The following question is considered: at which pressure is a minimum direct gap of 8.503 eV obtained for LiAlO2 (R-3m), within 0.020 eV? It is answered by calculations with HSE06@PBE in GPAW. Prior to these calculations, the structures had been relaxed with PBEsol. The settings open to calculation are restricted to 0, 1.5, 3 and 4.5 GPa.

The starting point is 0 GPa, for which 8.384 eV is found. The first run was made at the outermost setting available, and the value it gave lies below the target. Only settings on one side therefore remain, and the next run is made at 1.5 GPa, which gives 8.501 eV. This value lies within the tolerance of the target, so the search is concluded after two runs.